We search 15 molybdenum vacancies for a defect formation energy of 3.40 eV, allowing a tolerance of 0.20 eV. Each candidate is treated individually with UPET at the PET-OMat-S level. The following table gives the maximum shift of a host atom of the candidates, taken from previous calculations.

```
candidate  crystal structure                                       defect  max. shift of a host atom (Å)
WMoSe4                     –          Mo vacancy, sheet, cell of 35 atoms                          0.064
W2MoN3                  P3m1   Mo vacancy (site 2 of 2), cell of 47 atoms                          0.135
WMo2C3                 P-6m2                 Mo vacancy, cell of 23 atoms                          0.081
YNbMo4                 F-43m                 Mo vacancy, cell of 23 atoms                          0.127
ZrMoTe8                 P422                 Mo vacancy, cell of 39 atoms                          0.310
MoN                   P6_3mc   Mo vacancy (site 2 of 2), cell of 31 atoms                          0.154
WMo7                   Im-3m  Mo vacancy (next to 8 Mo), cell of 31 atoms                          0.023
MoSi4C5                 P3m1                 Mo vacancy, cell of 39 atoms                          0.122
NbMo3N4                P-6m2   Mo vacancy (site 2 of 2), cell of 31 atoms                          0.144
MoB2                P6_3/mmc                 Mo vacancy, cell of 47 atoms                          0.080
MoB4                    Immm                 Mo vacancy, cell of 39 atoms                          0.089
YMo4N5                P4/mmm                 Mo vacancy, cell of 29 atoms                          0.290
TaW6Mo                  R-3m                 Mo vacancy, cell of 31 atoms                          0.038
WMoSi4                  C2/m                 Mo vacancy, cell of 35 atoms                          0.059
TaWMo2C4                P3m1   Mo vacancy (site 2 of 2), cell of 31 atoms                          0.134
```

Among molybdenum vacancies, previous calculations indicate that a larger maximum shift of a host atom generally accompanies a lower defect formation energy, and the selection is made accordingly.

1. For the first candidate, the Mo vacancy in WMoSe4, the calculation yields 4.59 eV.
2. With the result too high, the Mo vacancy in MoSi4C5 is selected for its larger maximum shift of a host atom (0.122 Å). Its calculated value is 2.65 eV.
3. A linear estimate places the target at a maximum shift of a host atom of about 0.100 Å. Among the candidates still available, the Mo vacancy in MoB4 (0.089 Å) lies nearest and returns 3.34 eV.

This crystal is therefore the one sought, and the search ends after three runs.